This part searches for a value of the strain along [11-20] under uniaxial stress that brings the volume per atom of MgZn4S5 (R3m) to 20.720 Å³. Results within 0.010 Å³ count as a match. The method is CHGNet 0.3.0, and the program is the chgnet package. Results can be computed for -3.6, -2.4, -1.2 and 0 %, but not for any other setting.

At 0 %, the first run gives 20.810 Å³. So far the result is too high. Since stretching a crystal usually gives it more volume, the next setting should be −2.4 %. The run with −2.4 % gives 20.635 Å³. I drew a straight line through the last two results. It meets the target at about −1.2 %. The nearest setting is −1.2 %, which gives 20.716 Å³. This value is close enough to 20.720 Å³. No further runs are needed.